Our task is to locate the biaxial strain in the (0001) plane that brings the strain normal to the plane of NaSb3O9 (P6/mmm) to 0.13 %, within 0.03 %, by means of PBE calculations in Quantum ESPRESSO. Calculations are available only at the following settings: -2, -1, +1 and +2 %.

We begin at +1 %, which yields -0.13 %. As the value found so far is too low and a crystal that is stretched in a plane usually gets thinner across it, the search continues with -2 %. The result at this setting is 0.28 %. A straight line through the last two runs reaches the target at about -0.9 %. The nearest available setting is -1 %, which gives 0.14 %. This value is close enough to 0.13 %, and the search is complete after three runs.

The runs described above are collected in the following table, in the order in which they were carried out.

```
strain (%)  normal strain (%)
1                       -0.13
-2                       0.28
-1                       0.14
```